Finding the biaxial strain in the (010) plane that gives Si7GeSn2 (Cm) a target mean nearest-neighbour distance

At what biaxial strain in the (010) plane does Si7GeSn2 (Cm) reach a mean nearest-neighbour distance of 2.4073 Å, to within 0.0030 Å? To find out, we run PBE calculations in VASP at several settings. The settings available for a run are -2, -1, 0, +1 and +2 %, and nothing in between.

At 0 %, the first calculation comes out at 2.4220 Å. We know that stretching a crystal usually moves its atoms apart. With the current value too high, the workflow steps to −1 % and obtains 2.4077 Å. That meets the target: at −1 %, the value is 2.4077 Å. The search took two runs.